Screening sheets that contain hafnium for a target electron affinity

In this protocol the electron affinity of 11 sheets that contain hafnium is calculated one crystal after the other with optB88-vdW in CP2K 2026.2 until one of them reaches 4.14 eV within 0.04 eV. The crystal structures were taken from an earlier relaxation with PBE+D3(BJ).

The starting point is the band gap of the candidates, taken from earlier calculations and given in the following table.

```
candidate	form	band gap (eV)
ZrHfS4	2 layers	1.1
HfBrN	3 layers	2.3
ZrHfSn2S8	2 layers	1.2
HfSn2Se6	single layer	0.3
Hf2Se3S	2 layers	0.6
HfTiS4	single layer	0.4
ZrHfN2Cl2	single layer	2.1
ZrHf2S6	2 layers	1.1
ZrHf3Se8	single layer	0.5
ZrHf3N4Cl4	2 layers	2.2
Hf3SeS5	2 layers	1.0
```

Among sheets that contain hafnium, a larger band gap has in earlier results mostly gone together with a smaller electron affinity. The search uses this to decide which candidate to try.

As the first candidate we take HfTiS4. Its electron affinity comes out at 5.95 eV.

Because the last result is too high, we move to HfBrN, whose band gap of 2.3 eV is larger. The calculation yields 4.16 eV.

With this value inside the tolerance, the crystal sought has been found, and the search ends after two runs.